Screening films with (11-20) faces by electron affinity

We search 11 films with (11-20) faces for an electron affinity of 4.597 eV within 0.090 eV, computing one candidate at a time with PBE in ABINIT 10.8.3.

We start from known values. The next table gives the band gap of each candidate from earlier work.

```
candidate         crystal structure             film  band gap (eV)
Al5AsP4(11-20)                  R3m            7.8 Å           1.34
Cs3HBr2(11-20)                P-6m2            9.8 Å           2.53
Si2GeSn(11-20)                  R3m  6.2 Å, H-capped           1.42
SiSnC2(11-20)                   R3m           10.0 Å           0.40
Al5Sb2P3(11-20)                 R3m            4.1 Å           1.90
ZnCdHgSe3(11-20)               P3m1            6.4 Å           1.23
CaHCl(11-20)               P6_3/mmc            3.8 Å           3.05
BaSnF6(11-20)                   R-3           11.4 Å           5.02
LaBiS3(11-20)                  P3m1            6.9 Å           1.97
AlBN2(11-20)                    R3m            5.7 Å           2.62
Li4SeS(11-20)                  R-3m           10.4 Å           3.13
```

Past results for films with (11-20) faces guide the search. In these crystals a larger band gap mostly means a smaller electron affinity.

Cs3HBr2(11-20) comes first, with an electron affinity of 1.281 eV. The value is too low. Next is SiSnC2(11-20), whose band gap of 0.40 eV is smaller, and the result is 4.578 eV. The value is close enough to 4.597 eV, so this crystal is the answer.